We look for a crystal among 10 films with (101) faces whose work function is 4.94 eV, to within 0.05 eV. Each candidate is calculated in turn with PBE, using the unnamed code.

The table below gives the mean nearest-neighbour distance of the candidates, as obtained in earlier calculations.

| candidate | crystal structure | film | mean nearest-neighbour distance (Å) |
|---|---|---|---|
| PtRh(101) | P4/mmm | 15.8 Å | 2.7358 |
| In2Ag(101) | I4/mcm | 8.9 Å | 2.9151 |
| MgZnPd2(101) | – | 9 Å, Mg at the surface | 2.6292 |
| ZnPd(101) | P4/mmm | 4.4 Å | 2.6206 |
| Cu3SeO2(101) | – | 8 Å, Se at the surface | 1.9895 |
| Na2Zn(101) | I4/mcm | 6.7 Å | 2.9152 |
| CoIrSi4(101) | P4/mmm | 12.8 Å | 2.3064 |
| Zr2Al(101) | I4/mcm | 12.7 Å | 2.8241 |
| LaMn2Si2(101) | I4/mmm | 3.8 Å | 2.4967 |
| TiCu(101) | P4/nmm | 8.3 Å | 2.5763 |

The choice of candidates is guided by earlier results for films with (101) faces, in which a larger mean nearest-neighbour distance mostly came with a smaller work function.

A first calculation, for MgZnPd2(101), yields 4.11 eV.

To bring the value up, we go to a smaller mean nearest-neighbour distance. The candidate LaMn2Si2(101), at 2.4967 Å, gives 4.62 eV.

A straight line through the last two results places the target at a mean nearest-neighbour distance of about 2.4136 Å. The closest remaining candidate is CoIrSi4(101) (2.3064 Å), which gives 4.98 eV.

Since this is within the tolerance of the target, no further crystals need to be examined.